The question here concerns Ta3NbO10 (Pm): for what strain along [001] under uniaxial stress is its volume per atom equal to 14.183 Å³, within 0.004 Å³? I address it with PBE, as implemented in VASP 6.6.1. The available data are limited to the settings 0, +0.5, +1 and +1.5 %.

A first calculation at +1.5 % yields 14.212 Å³. The search has so far produced a value that is too high. As stretching a crystal usually gives it more volume, the setting to try next is +0.5 %. Its result is 14.154 Å³.

Drawing a straight line through the two most recent points, I expect the target at about +1.00 %. The nearest setting I can use is +1 %, giving 14.183 Å³. This lies within the tolerance of the target, so I end the search here, after three runs.